For Ti2Ga (P6_3/mmc), the aim is a mean nearest-neighbour distance of 2.5917 Å within 0.0020 Å, reached by varying the pressure. The runs use PBEsol in GPAW 26.7.0. Runs can be carried out at 0, 2.5, 5 and 7.5 GPa, and at no other setting.

The opening run is made at 0 GPa and gives 2.6235 Å. The value obtained so far is too high. Since pressure usually brings the atoms closer together, the next run uses 2.5 GPa, which gives 2.6077 Å. A linear estimate from the last two results places the target near 5.0 GPa. The closest setting available, 5 GPa, yields 2.5927 Å. With the result inside the tolerance, the search is complete after three runs.